Target band gap within crystals that contain phosphorus

This search covers 13 crystals that contain phosphorus. It seeks a band gap of 0.95 eV (tolerance 0.07 eV) and calculates it with revTPSS in VASP 6.6.1 for one candidate at a time. Structural relaxation used a different method, PBE. Already available for all candidates is the mean atomic mass:

```json
[
  {"candidate": "RuPC (Pmm2)", "mean atomic mass (u)": 48},
  {"candidate": "KNiP3O9 (R3)", "mean atomic mass (u)": 24},
  {"candidate": "ZrCoP (P-62m)", "mean atomic mass (u)": 60},
  {"candidate": "AlGa5P6 (Pm)", "mean atomic mass (u)": 47},
  {"candidate": "AlGa3P4 (R3m)", "mean atomic mass (u)": 45},
  {"candidate": "GaAlP2 (P-4m2)", "mean atomic mass (u)": 40},
  {"candidate": "Al5AsP4 (I-4)", "mean atomic mass (u)": 33},
  {"candidate": "MnCoP (P-62m)", "mean atomic mass (u)": 48},
  {"candidate": "Ga5As3P2 (I-4m2)", "mean atomic mass (u)": 64},
  {"candidate": "In4Sb3P (P-43m)", "mean atomic mass (u)": 107},
  {"candidate": "Al2Ga2PN3 (Fmm2)", "mean atomic mass (u)": 33},
  {"candidate": "GaInP2 (Pmn2_1)", "mean atomic mass (u)": 62},
  {"candidate": "TaMnP (P4/nmm)", "mean atomic mass (u)": 89}
]
```

Among crystals that contain phosphorus, a higher mean atomic mass has mostly gone with a smaller band gap in earlier results, and the choice follows this. The first candidate is TaMnP. Its band gap comes out at 0.00 eV. That is too low, so a crystal with a lower mean atomic mass is next: GaInP2, at 62 u. It gives 0.93 eV. This is the crystal the search was for, and no further candidate is checked.